We looked for a crystal among 10 crystals of space group Cm whose transverse speed of sound is 1.56 km/s, with a tolerance of 0.10 km/s. Each candidate was calculated in turn with MACE-MPA-0+D3(BJ) in MACE. The table below lists the volume per atom of each candidate, taken from earlier calculations.

| candidate | volume per atom (Å³) |
|---|---|
| Al5GaAs4P2 | 21.827 |
| Al4Ga4PN7 | 11.952 |
| Al3In3SbAs2P3 | 25.059 |
| Mg2Zn3CdO6 | 12.693 |
| HgCdSe2 | 29.338 |
| Bi5SbTe4S5 | 29.309 |
| Hg7Te5S2 | 32.499 |
| Na4TiZn2SnSe6S2 | 24.136 |
| Y2Sc3AlN6 | 11.937 |
| HfGeN2O | 15.409 |

Previous results for crystals of space group Cm suggest that the volume per atom and the transverse speed of sound tend to move in opposite directions: a larger volume per atom mostly means a lower transverse speed of sound. We let this guide our choice.

1. We started with Al4Ga4PN7, which gives 4.24 km/s.
2. The result is too high. Bi5SbTe4S5, with a volume per atom of 29.309 Å³, is a candidate with a larger volume per atom, and it gives 1.48 km/s.

That is close enough, so this is the one.